## Tuning the density of WN (WC type) through the pressure

The aim is to find the pressure at which WN (WC type) has a density of 16.55 g/cm³, to within 0.03 g/cm³. The runs use PBEsol in CP2K 2026.2. Keep in mind that runs are restricted to 0, 4, 8 and 16 GPa.

The first run, at 8 GPa, gives 16.70 g/cm³. The value so far is too high. Since pressure raises the density, the next setting to try is 0 GPa. It gives 16.39 g/cm³. A linear estimate from the last two points puts the target near 4.1 GPa. We run the closest available setting, 4 GPa, and get 16.55 g/cm³. Good enough. The search is finished.